At which biaxial strain in the (001) plane does the minimum direct gap of SrCl2 (fluorite) reach 5.45 eV, within 0.01 eV? Calculations with PBE+D3(BJ) in ABINIT answer this. Each candidate setting must come from this list: 0, +1, +2 and +3 %.

The search opens at 0 % with a result of 5.51 eV. No setting lies past the first one, and that first run gives a value that is too high. The search therefore turns to the remaining side and tries +1 %, which produces 5.45 eV. That meets the target of 5.45 eV within the tolerance, so no further runs are needed.